## Finding a target formation energy among crystals that contain scandium

We search 11 crystals that contain scandium for one whose formation energy equals -1.069 eV/atom within 0.050 eV/atom. Each candidate requires a calculation with revTPSS, carried out in VASP 6.6.1.

Each candidate's mean atomic mass is available beforehand and is shown in the table.

| candidate | structure | mean atomic mass (u) |
|---|---|---|
| Sc3Ga3WO12 | R3 | 37.9 |
| ScN | P6_3/mmc | 29.5 |
| Y2ScAlN4 | P-42m | 38.2 |
| ScN | rock salt | 29.5 |
| MgScAg2 | Heusler | 71.3 |
| YSc3In4N8 | P3m1 | 49.7 |
| Sc3AlInN5 | R3m | 34.7 |
| ScInN2 | P3m1 | 46.9 |
| Sc3In2N5 | I4/mmm | 43.5 |
| ScInO3 | cubic perovskite | 41.6 |
| ScGa2 | P6/mmm | 61.5 |

Earlier results for crystals that contain scandium show that those with a higher mean atomic mass mostly have a higher formation energy. This guides the choice of the next candidate.

The calculation for ScN (P6_3/mmc), the first candidate, yields -1.841 eV/atom.

The value is below the target, which points to a higher mean atomic mass. Accordingly, ScInO3 (mean atomic mass 41.6 u) is calculated and gives -1.797 eV/atom.

Too low. We move to a higher mean atomic mass and take YSc3In4N8, whose mean atomic mass is 49.7 u. The result is -0.747 eV/atom.

The last two results indicate, by a linear estimate, a mean atomic mass of roughly 47.2 u. Among those left, ScInN2 with 46.9 u is nearest, and its result is -0.762 eV/atom.

This is too high, so a crystal with a lower mean atomic mass is chosen next: Sc3In2N5, with a mean atomic mass of 43.5 u. It gives -1.102 eV/atom.

This agrees with the target of -1.069 eV/atom within the tolerance, which identifies the crystal sought after five runs.